The task is to find, among 10 films that contain niobium, a crystal with a density of states near the Fermi level of 0.77 states/eV per atom, within 0.03 states/eV per atom. Each candidate is calculated in turn with r2SCAN in the unnamed plane-wave code.

The table below lists the mean nearest-neighbour distance for every candidate, taken from earlier calculations.

```
candidate     crystal structure    film  mean nearest-neighbour distance (Å)
Nb8Au(100)               I4/mmm  14.5 Å                                2.786
TaNbAsP(100)               Imm2   6.7 Å                                2.482
NbCd3(111)           Cu3Au type  12.2 Å                                2.961
Ta6Nb(11-20)                R-3  12.3 Å                                2.755
Nb2CN(11-20)               R-3m   6.3 Å                                2.090
Nb2Au3(110)              I4/mmm   4.1 Å                                2.769
NbN(110)            zinc blende   6.7 Å                                1.991
NbSiAs(100)              P4/nmm  10.4 Å                                2.578
NbO(110)                  Pm-3m  10.9 Å                                2.069
MgNbPt2(110)             P4/mmm   4.0 Å                                2.705
```

For films that contain niobium, earlier results suggest a simple guide: a larger mean nearest-neighbour distance usually comes with a higher density of states near the Fermi level.

The first candidate is TaNbAsP(100), with a density of states near the Fermi level of 0.57 states/eV per atom. Too low. We move to MgNbPt2(110), whose mean nearest-neighbour distance is larger at 2.705 Å, and get 0.75 states/eV per atom. That is a hit: MgNbPt2(110) gives 0.75 states/eV per atom, close enough to 0.77 states/eV per atom, found after two runs.